HfCoSi (half-Heusler): setting the mean nearest-neighbour distance by biaxial strain in the (110) plane

Search log for HfCoSi (half-Heusler): which biaxial strain in the (110) plane gives a mean nearest-neighbour distance of 2.46 Å, with a tolerance of 0.01 Å? Each point is a PBEsol calculation in VASP. Only -2.25, -1.5, -0.75 and 0 % are available as settings for the runs.

Run 1, at -2.25 %, comes out at 2.42 Å.

Current result is too low, and stretching a crystal usually moves its atoms apart. That points to -0.75 %, which comes out at 2.46 Å. That is within tolerance, so the search stops here.